# Matching a wanted band gap among crystals that contain phosphorus

I had 12 crystals that contain phosphorus and wanted one with a band gap of 0.91 eV, give or take 0.10 eV. Using HSE06 in VASP, I calculated the band gap for one candidate after another. The atomic positions and cells had been relaxed with PBE before I ran these calculations. The table gives the mean atomic mass of each candidate, which I knew beforehand:

| candidate | mean atomic mass (u) |
|---|---|
| KPS3 (C2/m) | 33 |
| InPS3 (Immm) | 48 |
| Al6AsP5 (P31m) | 33 |
| Al2GaP2N (I-4m2) | 33 |
| In5AsP3N (Cc) | 76 |
| AlIn2P3 (Imm2) | 58 |
| In4As3P (P3m1) | 89 |
| Ca2Cd2AsPCl2 (Pmm2) | 60 |
| B6As2PN3 (P31m) | 24 |
| Ga2In2SbP3 (R3m) | 73 |
| Al3GaAs2P2 (Fmm2) | 45 |
| Ga3PO7 (R3m) | 32 |

Earlier results for crystals that contain phosphorus show that those with a higher mean atomic mass mostly have a smaller band gap, and I used this to guide my choice. The search opens with Al2GaP2N, whose band gap turns out to be 1.14 eV. Since the value is too high, I chose Al3GaAs2P2, with a mean atomic mass of 45 u, which is higher. The result is 1.96 eV. The result for Al3GaAs2P2 moved away from the target, against the rule of thumb, so the mean atomic mass is not all that counts. I carried on with the search. Since the value is too high, I chose Ca2Cd2AsPCl2, with a mean atomic mass of 60 u, which is higher. The result is 0.82 eV. This is the crystal I was looking for, and the search ends after three runs.